The question here is which of 11 films with (11-20) faces that contain sulfur has an ionisation energy of 5.853 eV, within 0.040 eV. The ionisation energy is calculated with PBEsol in VASP 6.6.1, for one candidate at a time.

Earlier calculations provide the mean nearest-neighbour distance for every candidate, as collected below.

| candidate | crystal structure | film | mean nearest-neighbour distance (Å) |
|---|---|---|---|
| Mg4TeSeS2(11-20) | P3m1 | 8.4 Å | 2.46 |
| LiGaS2(11-20) | – | 8 Å, S at the surface | 2.23 |
| ZnHgS2(11-20) | – | 8 Å, S at the surface | 2.33 |
| Zn2BeSeS2(11-20) | P3m1 | 5.6 Å | 2.19 |
| CdZnS2(11-20) | P3m1 | 7.9 Å | 2.33 |
| Mg3Te2S(11-20) | P-3m1 | 4.0 Å | 2.55 |
| CdHgS2(11-20) | R3m | 6.2 Å | 2.48 |
| SnPbTeS(11-20) | R3m | 6.5 Å | 2.72 |
| Zn3Te2S(11-20) | P3m1 | 6.2 Å | 2.43 |
| Cd4Te2SeS(11-20) | R3m | 8.8 Å | 2.62 |
| Mg4TeS3(11-20) | P3m1 | 4.2 Å | 2.44 |

Earlier results for films with (11-20) faces that contain sulfur show that those with a larger mean nearest-neighbour distance mostly have a lower ionisation energy. This guides the choice among the candidates.

1. A first calculation, for Mg3Te2S(11-20), gives 5.104 eV.
2. Since the result falls short of the target, we turn to a smaller mean nearest-neighbour distance and take ZnHgS2(11-20), with 2.33 Å, which gives 5.872 eV.

This meets the target 5.853 eV within the tolerance, and the search among the crystals concludes after two runs.